Reaching a target minimum direct gap in Si2GeSn3N8 (Cm) by adjusting the pressure

At what pressure does the minimum direct gap of Si2GeSn3N8 (Cm) come to 1.450 eV, within 0.010 eV? Calculations with LDA in CP2K answer this. The available settings are limited to 0, 2.5, 5 and 10 GPa.

The first run, at 0 GPa, gives 1.423 eV. The value from the first run, made at one end of the range of settings, is too low. The remaining candidates all lie on one side of it. Taking 5 GPa next, we get 1.520 eV. A linear estimate from the last two runs points to about 1.4 GPa. The nearest setting we can use is 2.5 GPa, and it gives 1.473 eV. The search ends without a match. The target of 1.450 eV falls between the results of the neighbouring settings 0 GPa and 2.5 GPa, yet both miss it by more than the tolerance. Of the two, 2.5 GPa comes closest with 1.473 eV. Drawing a straight line between them puts the target at about 1.3 GPa.